### Finding the share of In replaced by Sc that gives YAl2InN4 (P3m1) a chosen volume per atom

The question is at which share of In replaced by Sc the volume per atom of YAl2InN4 (P3m1) reaches 13.11 Å³, within 0.02 Å³. Calculations with PET-OMAD-S+D3(BJ) in UPET answer it. Runs are available only at 0, 33.3, 66.7 and 100 %.

The first run, at 0 %, gives 13.23 Å³. Too high a result at the end of the range leaves only one direction open. The first run gave such a result. The next run therefore uses 33.3 %. It yields 13.11 Å³. This meets the target of 13.11 Å³ within the tolerance. The search is complete.